## Finding the right biaxial strain in the plane normal to [001] for a chosen shortest interatomic distance in ZrO2 (Pca2_1)

The goal is a shortest interatomic distance of 2.053 Å for ZrO2 (Pca2_1), give or take 0.001 Å. The question is what biaxial strain in the plane normal to [001] gets there. We use PBEsol calculations in the unnamed code to find out. Runs were possible at a fixed set of settings only. These were -0.79, 0, +0.35 and +2.07 %.

A first calculation at 0 % gives 2.035 Å. It is known that stretching a crystal usually moves its atoms apart. With the value too low, the search turns to +2.07 %. The result there is 2.052 Å. The value is within the tolerance. No further runs are needed.